## Finding the strain along [001] under uniaxial stress that gives MgZn5O6 (C222) a target volume per atom

Runs with SevenNet-0 in SevenNet 0.13.0 are used to find the strain along [001] under uniaxial stress at which the volume per atom of MgZn5O6 (C222) equals 12.379 Å³ within 0.005 Å³. Calculations are available only at the following settings: -3, -1.5, 0, +1.5 and +3 %.

The search begins at 0 %, with a result of 12.403 Å³. So far the result is too high. It is known that stretching a crystal usually gives it more volume. The search therefore continues with -1.5 % and obtains 12.377 Å³. That falls within the tolerance, which ends the search. It took two runs in total. The runs, interpolated, give about -1.38 % as the setting for exactly 12.379 Å³.